Matching a target lattice parameter c of CaIrO3 (Cmcm) through adjustment of the share of O replaced by S

This section seeks the share of O replaced by S for which CaIrO3 (Cmcm) attains a lattice parameter c of 7.360 Å, allowing a deviation of 0.070 Å. The lattice parameter c is calculated with PBE using CP2K 2026.2. Runs were possible at 0, 16.7, 66.7, 83.3 and 100 % only, and the discussion below is confined to these settings.

A first run is made at 100 %, yielding 8.816 Å. With the initial run placed at the end of the range and its result lying above the target, every remaining candidate setting lies on a single side. Of these, 83.3 % is taken next, and it gives 8.260 Å. Linear estimation from the two latest runs suggests a setting of about 56 %. The nearest available choice, 66.7 %, is calculated next and yields 8.063 Å. The straight line defined by the last two results crosses the target at roughly 7 %. The run at 0 %, the nearest setting, gives 7.345 Å. This is sufficiently close to the target value of 7.360 Å, and the search ends here.